Among 16 crystals that contain sulfur, I looked for one with a mean nearest-neighbour distance of 2.351 Å to within 0.020 Å. The calculations were done with r2SCAN+rVV10 in VASP, one candidate at a time. Here are the candidates with their mean atomic masses, which are known in advance:

| candidate | mean atomic mass (u) |
|---|---|
| Pb4Sb2Te2S5 (R-3m) | 114.4 |
| WMoSeS3 (P3m1) | 75.8 |
| BiAsTe2S (R3m) | 114.2 |
| MgCd2S3 (Immm) | 57.6 |
| Mo2Te2SeS (P3m1) | 93.0 |
| Zn4SeS3 (P-43m) | 54.6 |
| PtSnSe2S2 (C2/m) | 89.3 |
| NbNiS4 (P-6m2) | 46.6 |
| WMoSe2S2 (Pm) | 83.6 |
| Na4SeS5 (Cm) | 33.1 |
| Mg8Se5S3 (I4/mmm) | 42.8 |
| Bi3SbTeSe3S2 (Cm) | 117.7 |
| ZrHfS4 (P2/m) | 66.3 |
| W2Se3S (P3m1) | 106.1 |
| ZnCd3Se2S2 (Cm) | 78.1 |
| In4GeTe6S (P-3m1) | 110.8 |

Among crystals that contain sulfur, a higher mean atomic mass has mostly gone with a larger mean nearest-neighbour distance in earlier results. That helped decide which candidate to try. I started with Bi3SbTeSe3S2, which gave 2.829 Å. Too high, so the search moved to a lower mean atomic mass. The next candidate, Zn4SeS3 with 54.6 u, gave 2.344 Å. Since that is close enough to 2.351 Å, this crystal is the one the search was meant to find, and the search ends after two runs.